Searching crystals of space group I4/mcm for a target density

The aim is to identify one of 8 crystals of space group I4/mcm with a density of 5.3 g/cm³, accurate to 0.2 g/cm³, and PET-OMat-S calculations in UPET 0.3.1 are carried out candidate by candidate.

Each candidate's mean atomic mass, known from the outset, is collected in the table that follows.

<table>
<tr><th>candidate</th><th>mean atomic mass (u)</th></tr>
<tr><td>Zr2Ir</td><td>124.9</td></tr>
<tr><td>Ni2B</td><td>42.7</td></tr>
<tr><td>Hf2Ni</td><td>138.6</td></tr>
<tr><td>KInTe2</td><td>102.3</td></tr>
<tr><td>NaInTe2</td><td>98.3</td></tr>
<tr><td>Hf2Al</td><td>128.0</td></tr>
<tr><td>ScInO3</td><td>41.6</td></tr>
<tr><td>RbInTe2</td><td>113.9</td></tr>
</table>

Earlier results for crystals of space group I4/mcm point to a common trend: where the mean atomic mass is higher, the density is mostly higher as well. This relation guided the choice of candidates.

The first calculation, for Hf2Ni, returns 12.9 g/cm³.

The value lies above the target, which points to a candidate whose mean atomic mass is lower. For Ni2B, with 42.7 u, the result is 8.1 g/cm³.

As the result exceeds the target, the search turns to a crystal with a lower mean atomic mass, namely ScInO3 (41.6 u), and obtains 5.3 g/cm³.

This crystal is therefore the one that was sought, and the search ended there.